### Picking a crystal from crystals that contain tin by its volume per atom

Which of 11 crystals that contain tin has a volume per atom of 22.906 Å³, within 0.500 Å³? We calculate the volume per atom one candidate at a time with PBEsol in the unnamed plane-wave code.

Here are the candidates with their known mean atomic masses:

| candidate | structure | mean atomic mass (u) |
|---|---|---|
| BaCaSn2O6 | P4/mmm | 51.1 |
| GeSn2Te2Se2 | C2/m | 103.3 |
| Zn2Sn2As3P | C2 | 78.0 |
| GeSnSb2Te5 | Cm | 119.2 |
| CaCu2SnSe3S | Cm | 69.4 |
| Ni3Ag3Sn2 | Pm | 92.1 |
| MgZnSn6O8 | P1 | 58.1 |
| CuAgSn8 | C222 | 112.1 |
| Si3Sn | C2/m | 50.7 |
| Si2GeSn | P31m | 61.9 |
| Li4Cd2GeSnS8 | Pm | 43.8 |

We choose candidates with one rule in mind: in earlier results for crystals that contain tin, those with a higher mean atomic mass mostly had a larger volume per atom. Candidate one: Li4Cd2GeSnS8. Result: 21.620 Å³. Because the result is too low, Si3Sn is calculated next. Its mean atomic mass of 50.7 u is higher, and it yields 23.072 Å³. That matches the target within the tolerance. This crystal is the one we were looking for.